# On the choice of strain along [010] under uniaxial stress that gives Li5PS4Cl2 (Amm2) a desired effective hole mass

The question here is at which strain along [010] under uniaxial stress the effective hole mass of Li5PS4Cl2 (Amm2) reaches 1.659 mₑ, within 0.020 mₑ, and calculations with PBE in Quantum ESPRESSO 7.5 are used to answer it. The search is confined to the settings -1.5, -0.75, 0, +0.75 and +1.5 %, since these are the only ones at which a run can be made.

Starting at 0 %, one obtains 1.497 mₑ. As the result is too low and one run is not enough to tell the direction, we try -0.75 % next, which gives 1.428 mₑ.

A straight line through the last two runs reaches the target at about +1.76 %. The nearest available setting is +1.5 %, which gives 1.665 mₑ. This lies within the tolerance, and the search ends here.

The table below summarises the full sequence of runs just described, from the first to the last.

| strain (%) | hole mass (mₑ) |
|---|---|
| 0 | 1.497 |
| -0.75 | 1.428 |
| 1.5 | 1.665 |